At which share of Sn replaced by Ge does the lattice parameter a of Sn (diamond) reach 5.895 Å? A deviation of 0.040 Å is allowed. The runs use PBE in the unnamed plane-wave code. The settings at which a calculation may be performed are restricted to 0, 12.5, 62.5, 87.5 and 100 %.

Start at 100 %. The result is 5.762 Å.

The first value was too low. It came from a setting at the end of the range. Every other setting lies on the same side. We try 62.5 % and get 6.106 Å.

Draw a straight line through the last two results. It meets the target near 86 %. The closest setting is 87.5 %, which gives 5.881 Å.

The target is 5.895 Å, and this is within the tolerance. We stop here.

Below is a summary of all runs. They follow the order in which they were carried out.

```
share replaced (%),a (Å)
100,5.762
62.5,6.106
87.5,5.881
```